## A wanted effective electron mass sought among crystals that contain indium

The search concerns 13 crystals that contain indium, of which one with an effective electron mass of 0.155 mₑ (within 0.020 mₑ) is wanted. Each effective electron mass is calculated separately with PBEsol in VASP. The candidates are listed below together with their minimum direct gap, taken from earlier calculations.

\begin{tabular}{lr}
\hline
candidate & minimum direct gap (eV) \\
\hline
YInN2 (R3m) & 0.833 \\
Ga4InAs3P2 (R3m) & 0.538 \\
ScAlInN3 (P2\_1) & 2.655 \\
Y2Sc3In2N7 (R3m) & 1.343 \\
ScInTl2F6 (Fm-3m) & 2.225 \\
Al2In4As3P3 (Pmm2) & 0.632 \\
Al2GaIn3P6 (P3m1) & 0.802 \\
Al2InN3 (Cm) & 1.619 \\
AlIn2AsP2 (Cm) & 0.874 \\
GaIn3P4 (P-43m) & 0.768 \\
ScAlIn2N4 (I-4) & 1.903 \\
In4CO4 (Cmc2\_1) & 1.101 \\
Sc2Al3InN6 (P31m) & 2.946 \\
\hline
\end{tabular}

For crystals that contain indium, a larger minimum direct gap has mostly been found together with a larger effective electron mass. The next candidate is chosen on this basis.

As the first candidate, Ga4InAs3P2 is calculated, and its effective electron mass comes out as 0.043 mₑ. The value lies below the target. The next candidate, In4CO4, has a larger minimum direct gap (1.101 eV) and yields 0.159 mₑ. With this result, the search is concluded. This crystal meets the target.